A search over the strain along [0001] under uniaxial stress for a chosen mean nearest-neighbour distance of AlGa2As2P (P3m1)

We determine, through calculations with MACE-MPA-0 in MACE, the strain along [0001] under uniaxial stress at which the mean nearest-neighbour distance of AlGa2As2P (P3m1) equals 2.4166 Å within 0.0010 Å. Because the runs could be performed only at -2.4, -1.2, 0, +1.2 and +2.4 %, the search for the wanted value is restricted to these settings.

The search opens with a run at 0 %, which gives 2.4323 Å. The value so far was too high. Because stretching a crystal usually moves its atoms apart, the next run used -2.4 %, which gave 2.4169 Å. This meets the target of 2.4166 Å within the tolerance, and the search stops.